Out of 12 films that contain aluminium, which one comes to an ionisation energy of 5.22 eV, within 0.03 eV? We check the candidates one after another with PBEsol+D3 in GPAW. The atomic positions and cell shapes come from an earlier relaxation with PBE.

The band gap of every candidate is known from previous calculations. Here they are:

| candidate | crystal structure | film | band gap (eV) |
|---|---|---|---|
| AlIn2AsP2(11-20) | P3m1 | 4.2 Å | 1.902 |
| GaAlN2(100) | Pmn2_1 | 9.5 Å | 2.335 |
| Al2O3(0001) | R-3c | 4.4 Å | 3.408 |
| LiAlO2(001) | P4_12_12 | 7.9 Å | 3.723 |
| Al3Ga3Sb3As2P(10-10) | P31m | 6.3 Å | 0.398 |
| Al2PN(11-20) | P3m1 | 3.5 Å | 2.647 |
| AlGaInAs3(11-20) | P3m1 | 4.2 Å | 1.679 |
| GaAlAs2(11-20) | – | 10 Å, As at the surface | 0.783 |
| Al5Ga5Sb4As6(11-20) | – | 10 Å, Sb at the surface | 0.344 |
| Al5Ga5As6P4(11-20) | – | 10 Å, P at the surface | 0.791 |
| GaAlP2(100) | P-4m2 | 5.8 Å | 0.472 |
| AlGa3As2P2(010) | Cm | 8.0 Å | 1.193 |

Previous results give us a rule of thumb for films that contain aluminium. When their band gap is larger, their ionisation energy is mostly higher too, and this guides the choice. The search begins with Al5Ga5Sb4As6(11-20), giving 4.67 eV. The value lies below the target. A crystal with a larger band gap should help, so AlIn2AsP2(11-20) (1.902 eV) is next, giving 5.46 eV. A straight line through the last two results puts the target at a band gap of about 1.429 eV. Of the crystals left, AlGa3As2P2(010) comes closest, at 1.193 eV, and it gives 5.23 eV. With this result, the search is over: this is the crystal we wanted, found after three runs.